### Screening crystals of space group Fm-3m for a target density

The task is to find which of 12 crystals of space group Fm-3m has a density of 4.224 g/cm³, within 0.100 g/cm³. The density is calculated for one candidate at a time with PET-OMAD-S in UPET 0.3.1. The candidates and their known mean atomic mass are listed below.

| candidate | mean atomic mass (u) |
|---|---|
| NbIn3 | 109.34 |
| ScPb2AsS6 | 72.66 |
| Li3Sb | 35.65 |
| K2NaInF6 | 33.00 |
| Ba2YNbO6 | 55.25 |
| InBiH6 | 41.23 |
| Li3Bi | 57.45 |
| Cs2NaYBr6 | 85.71 |
| Li3As | 23.94 |
| K2TaCl6 | 52.43 |
| Ba2RuH6 | 42.42 |
| Li3Pb | 57.00 |

Among crystals of space group Fm-3m, a higher mean atomic mass has in earlier results mostly gone with a higher density, and the choice is made accordingly. Li3As is calculated first. Its density is 2.829 g/cm³. With the value too low, the next choice is Ba2RuH6, whose mean atomic mass of 42.42 u is higher. The calculation gives 5.045 g/cm³. A straight line through the last two results places the target at a mean atomic mass of about 35.57 u. Of the remaining candidates, Li3Sb comes closest, at 35.65 u, and gives 3.473 g/cm³. A linear estimate from the last two results puts the target near a mean atomic mass of 38.88 u. The nearest remaining candidate is InBiH6 (41.23 u), which yields 4.281 g/cm³. The result agrees with the target of 4.224 g/cm³ within the tolerance, and this crystal is therefore the one that was sought.